I want to know at what biaxial strain in its plane the band gap of In2SeS (single layer) comes to 1.70 eV, within 0.04 eV, and I determine this from PBEsol calculations run in GPAW 26.7.0. My runs are limited to -1.2, 0, +1.2 and +2.4 %.

My first setting was 0 %, which gives 1.79 eV.

The result lies above the target. To see which way the value moves, I made a second run at -1.2 %. It comes out at 1.90 eV.

From the last two runs, a linear estimate points to about +1.0 %, so I chose +1.2 % as the nearest available setting. It gives 1.58 eV.

Conclusion: no available setting gives 1.70 eV within tolerance. The results for 0 % and +1.2 %, which sit next to each other, fall on either side of it. 0 % comes closest with 1.79 eV. Interpolating linearly between the two, I expect the target at about +0.5 %.